Our goal was a lattice parameter c of 20.9767 Å, within 0.0050 Å, for InHgPSe (R3m). The question was which share of In replaced by Ga gave this, and we found out by calculation with PBEsol in the unnamed code. We could only run calculations at 0, 7.69, 14.29 and 25 %, so we limited the search to these settings.

At 7.69 %, the first calculation gave 20.9670 Å. We were below the target and did not yet know the direction, so we tested 25 %. The result was 20.8804 Å. The change went against us, so we tried 0 % on the opposite side. It gave 20.9787 Å. That was close enough, and the search ended here.